The target is an electron affinity of 3.99 eV, within 0.04 eV, and the candidates are 9 films that contain tellurium. Calculations with PBEsol in GPAW are run for one of them at a time. Earlier calculations give the band gap of each candidate, as listed below.

```
candidate	crystal structure	film	band gap (eV)
Te8S(100)	C2	3.7 Å	1.009
InTlTe2(101)	I4/mcm	5.4 Å	0.875
Pb4TeSe2S(100)	C2/m	21.3 Å	0.493
Ge3Sn2Te3Se2(010)	Cm	6.3 Å	0.203
Zn2HgTe2Se(11-20)	P3m1	6.4 Å	1.401
Cd5Te2S3(110)	–	10 Å, Te at the surface	0.866
ZnCdTe2(110)	I-42d	4.4 Å	2.176
AgInTe2(11-20)	R3m	8.8 Å	0.182
ZnCd2Te2S(11-20)	P3m1	4.3 Å	2.109
```

In earlier results for films that contain tellurium, the band gap and the electron affinity mostly move in opposite directions: a larger band gap tends to come with a smaller electron affinity. This informs which candidate we take.

We start with ZnCdTe2(110), which gives 3.22 eV.

The value falls short, so we go to InTlTe2(101), whose band gap of 0.875 eV is smaller. We obtain 4.04 eV.

Treating the last two results as lying on a straight line, we expect the target near a band gap of 0.954 eV. We take Te8S(100), whose band gap of 1.009 eV is closest, and get 3.97 eV.

With this crystal the target of 3.99 eV is met, and the search ends after three runs.